### Search over pressure for the volume per atom of ZrTiS4 (P-4m2)

Question: at which pressure does the volume per atom of ZrTiS4 (P-4m2) reach 17.4 Å³, within 0.1 Å³? The answer is obtained from GFN1-xTB calculations in tblite. Calculations are available only at 0, 2, 4, 6 and 8 GPa.

At 8 GPa, the calculation yields 17.1 Å³. It is known that pressure lowers the volume per atom. As the value so far is too low, the search continued with 4 GPa. The result was 17.8 Å³.

By a linear estimate from the two latest runs, the target lies at about 6.3 GPa. The run is made at 6 GPa, the nearest possible setting, and gives 17.4 Å³. This is within the tolerance of the target, and the search ends.